The mean nearest-neighbour distance of Pt5Te4Se5S (P3m1) is to be brought to 2.555 Å, within 0.001 Å, by choosing the biaxial strain in the (0001) plane. PBE+D3(BJ) calculations in VASP are used. The possible settings are -3, -2, -1 and 0 %. Values between them were not calculated.

A first calculation at 0 % yields 2.579 Å. The last result was too high. In general, stretching a crystal usually moves its atoms apart. This led to -1 % as the next setting, with a result of 2.571 Å. A linear estimate from the last two runs puts the target near -3.0 %. The closest setting is -3 %, which gives 2.555 Å. The value is within the tolerance of the target, so the search stopped.

The runs are collected in the table below. They are listed in the order in which they were carried out.

```
strain (%)  mean nearest-neighbour distance (Å)
0                                         2.579
-1                                        2.571
-3                                        2.555
```